For MoTeS (R3m), the pressure was sought at which the lattice parameter c equalled 18.5464 Å to within 0.0300 Å. The lattice parameter c was calculated with PBE+D3(BJ) using GPAW. No settings other than 0, 1, 2 and 4 GPa could be used for the runs.

The first run, at 0 GPa, gave 18.8974 Å. The current value was too high, and because pressure usually shortens the lattice parameters, the search turned to the side this implied. At 1 GPa the result was 18.6927 Å. A linear estimate from the last two runs placed the target near 1.7 GPa. The run was made at the closest available setting, 2 GPa, and gave 18.5268 Å. As this was within the tolerance, the search stopped at that point.